Among 11 crystals that contain tin, which has a mean nearest-neighbour distance of 3.3044 Å? We accept a deviation of 0.0500 Å. The mean nearest-neighbour distance comes from PBE+D3(BJ) calculations in CP2K, one candidate at a time.

The mean atomic mass of every candidate is known in advance. It is listed below.

| candidate | mean atomic mass (u) |
|---|---|
| InSn3 (I4/mmm) | 118 |
| CdSnO3 (Pnma) | 56 |
| MgSnO3 (R-3) | 38 |
| ZnSnO3 (R32) | 46 |
| SnC (rock salt) | 65 |
| AlCu5AgSn (R3m) | 71 |
| SnSiO4 (F222) | 35 |
| InSn (P4/mmm) | 117 |
| CaCu2SnSe4 (I-42m) | 75 |
| Si3Ge5Sn4 (Cm) | 77 |
| GeSnS4 (P2/m) | 53 |

For crystals that contain tin, earlier results show that a higher mean atomic mass mostly goes with a larger mean nearest-neighbour distance. This guides the choice. The first calculation, for CdSnO3, gives a mean nearest-neighbour distance of 2.1322 Å. This lies below the target. We move to a higher mean atomic mass and pick InSn3 (118 u). It gives 3.3256 Å. The target was 3.3044 Å, and this crystal meets it. We stop after two runs.